Screening crystals that contain iridium by maximum zone-centre phonon frequency without LO shift

Looking for a maximum zone-centre phonon frequency without LO shift of 140 cm⁻¹ within 20 cm⁻¹ among 12 crystals that contain iridium, calculating one candidate at a time with PBE in SIESTA. Each candidate's mean nearest-neighbour distance is known from previous calculations and listed below.

```
candidate             mean nearest-neighbour distance (Å)
Al2Ir (P4/mmm)                                       2.57
Ir2Sb (antifluorite)                                 2.63
IrSi (P2_13)                                         2.49
IrSn2 (fluorite)                                     2.80
CrIr3 (Cu3Au type)                                   2.70
RhIrO4 (Cmmm)                                        1.97
Cu3Ir (Fm-3m)                                        2.55
IrO2 (rutile)                                        1.98
ScIr3 (Cu3Au type)                                   2.79
YIr2Si2 (I4/mmm)                                     2.56
LiIr6P4 (P-6m2)                                      2.41
MgIr2O4 (spinel)                                     2.08
```

Earlier results for crystals that contain iridium show that those with a larger mean nearest-neighbour distance mostly have a lower maximum zone-centre phonon frequency without LO shift, which helps pick the next candidate. ScIr3 goes first and gives 252 cm⁻¹. Since the value exceeds the target, the next candidate is IrSn2, whose mean nearest-neighbour distance is larger at 2.80 Å. Its result is 148 cm⁻¹. This one fits 140 cm⁻¹ within the tolerance, so the search ends here after two runs.